Locating a wanted minimum direct gap among crystals of space group R3m

One candidate at a time, calculations with r2SCAN in the unnamed code determine the minimum direct gap until one of 13 crystals of space group R3m gives 1.67 eV within 0.09 eV.

The following table lists the mean atomic mass of each candidate, which is already known.

| candidate | mean atomic mass (u) |
|---|---|
| AgSbS2 | 73.4 |
| HgZnTe2 | 130.3 |
| Cd4HgTe4Se | 124.0 |
| AlGa2InSb4 | 96.0 |
| BaSrTi2O6 | 41.7 |
| Zr4SeS7 | 55.7 |
| YSc2Al2N5 | 30.3 |
| Rb4CdAsP | 80.0 |
| Mg2Cd3Te5 | 102.4 |
| ScZnGaO4 | 34.9 |
| Cd5Se4S | 91.0 |
| Y3Sc4N7 | 38.9 |
| MgBe3Te2S2 | 46.3 |

Among crystals of space group R3m, a higher mean atomic mass mostly goes with a smaller minimum direct gap, according to earlier results. The search uses this to choose candidates. The search starts with Rb4CdAsP, whose minimum direct gap comes out at 1.03 eV. That is too low, so the next candidate has a lower mean atomic mass: Zr4SeS7, with a mean atomic mass of 55.7 u. It gives 0.67 eV. The result for Zr4SeS7 moves away from the target, against the rule of thumb, so the mean atomic mass does not settle the matter alone. Since the value lies below the target, the search picks YSc2Al2N5, whose mean atomic mass of 30.3 u is lower. It gives 1.70 eV. The crystal therefore fits the target, which ends the search.